Crystals that contain oxygen screened by Debye temperature

Our candidates are 13 crystals that contain oxygen. The goal is a Debye temperature of 450 K, within 10 K. Each calculation uses r2SCAN in the unnamed plane-wave code and covers one crystal.

Here is the volume per atom of each candidate, as found in earlier calculations.

```
candidate                  volume per atom (Å³)
ZnO (zinc blende)                        11.795
YGaO3 (R32)                              12.031
BaTiO3 (cubic perovskite)                12.743
Sr2HfPbO6 (Fm-3m)                        14.486
Ce3ZrO8 (Pm-3m)                          12.772
WMoO6 (P4/mmm)                           13.643
BeSO4 (I-4)                              11.633
SrGeO3 (cubic perovskite)                11.000
ScGaIn2O6 (P-6m2)                        12.162
TaAlO4 (I4_1/amd)                        10.569
GeSnO4 (Cmmm)                            10.668
LaClO (P4/nmm)                           19.648
Mg2NbO3 (P-3m1)                           9.711
```

Earlier results for crystals that contain oxygen show that those with a larger volume per atom mostly have a lower Debye temperature. We use this to guide the choice. The first candidate is LaClO. Its Debye temperature comes out as 325 K. Too low. The next candidate should have a smaller volume per atom. We choose Sr2HfPbO6, whose volume per atom is 14.486 Å³, and get 446 K. It meets the target within the tolerance. We have found our crystal.